The question is at which biaxial strain in the (001) plane the in-plane stress of CsRbSr2Cl6 (Amm2) reaches 0.28 GPa, within 0.03 GPa. I answer it with PBE calculations in GPAW. My runs are limited to -1, -0.5, +0.5 and +1 %.

Starting point: −0.5 %, with a result of −0.14 GPa. The value so far is too low. Since more stretching needs more tensile stress, I moved to +1 %, which gave 0.27 GPa. This value is acceptable, and I stopped the search.